# Adjustment of the mean nearest-neighbour distance of In2BSbAs2 (Imm2) by variation of biaxial strain in the (001) plane

At which biaxial strain in the (001) plane does In2BSbAs2 (Imm2) attain a mean nearest-neighbour distance of 2.301 Å, within 0.001 Å? The question was addressed by a series of PBEsol calculations in VASP 6.6.1. No settings other than -2.25, -1.5, -0.75 and 0 % are accessible in the calculations.

The first setting tested was 0 %, giving 2.306 Å. As the result is too high and stretching a crystal usually moves its atoms apart, the search was moved accordingly. With -0.75 %, 2.301 Å was obtained. The required value of 2.301 Å is reproduced within the tolerance. No further settings were tried.